Search for a target elastic constant C12 among crystals of space group R3m that contain silicon

This section searches 11 crystals of space group R3m that contain silicon for one whose elastic constant C12 is 96 GPa, within 4 GPa. Each candidate is calculated separately with PBEsol in the unnamed plane-wave code. Earlier calculations give the following values of volume per atom for the candidates.

```
candidate,volume per atom (Å³)
Ti2SiN,12.0
ZrTiSi,19.0
Si9Ge5,20.9
Si3Ge11,22.1
Si3Ge4Pb,23.5
TiSiC2,11.6
MoSiC2,11.5
Si3Ge2Sn3,25.9
CaMgSi2Ge2,21.0
Si7Sn3,24.0
CdCu3SiSnO8,11.2
```

Among crystals of space group R3m that contain silicon, earlier calculations indicate that those with a larger volume per atom generally have a lower elastic constant C12, and the selection was made on this basis.

The first calculation, for Si9Ge5, yields an elastic constant C12 of 47 GPa.

The value falls short of the target. The next candidate therefore has a smaller volume per atom: Ti2SiN, at 12.0 Å³, which gives 108 GPa.

The result lies above the target, so ZrTiSi, whose volume per atom is larger at 19.0 Å³, is calculated next. It yields 96 GPa.

As the result lies within the tolerance, the search ended with this crystal.